## Selecting among films with (0001) faces a crystal with a prescribed ionisation energy

From 8 films with (0001) faces, a crystal is to be identified whose ionisation energy is 8.5 eV, within 0.1 eV. The ionisation energy is obtained one candidate at a time from TPSS calculations in VASP 6.6.1. The crystal structures had been relaxed with PBEsol before these calculations. Earlier calculations provide the band gap for every candidate, as shown below.

<table>
<tr><th>candidate</th><th>crystal structure</th><th>film</th><th>band gap (eV)</th></tr>
<tr><td>SiO2(0001)</td><td>P3_221</td><td>7.3 Å</td><td>3.9</td></tr>
<tr><td>SiSn(0001)</td><td>P6_3/mmc</td><td>13.8 Å, H-capped</td><td>0.5</td></tr>
<tr><td>Si3F(0001)</td><td>–</td><td>10 Å, H-capped, F at the surface</td><td>0.8</td></tr>
<tr><td>AlCoO3(0001)</td><td>R-3</td><td>8.6 Å</td><td>1.6</td></tr>
<tr><td>Si3N4(0001)</td><td>P6_3/m</td><td>7.3 Å</td><td>2.1</td></tr>
<tr><td>Si3Cl(0001)</td><td>–</td><td>10 Å, H-capped, Cl at the surface</td><td>0.8</td></tr>
<tr><td>Si3Br(0001)</td><td>–</td><td>10 Å, H-capped, Br at the surface</td><td>0.7</td></tr>
<tr><td>Si3H(0001)</td><td>–</td><td>10 Å, H-capped, H at the surface</td><td>0.9</td></tr>
</table>

Since earlier results for films with (0001) faces show that a larger band gap mostly accompanies a higher ionisation energy, this relation serves as a guide in choosing among the candidates.

Starting with SiSn(0001), the calculated ionisation energy is 4.6 eV.

The result lies below the target. The next choice is therefore SiO2(0001), whose band gap of 3.9 eV is larger. Its result is 8.5 eV.

The search is thus complete: this crystal meets the requirement within the tolerance.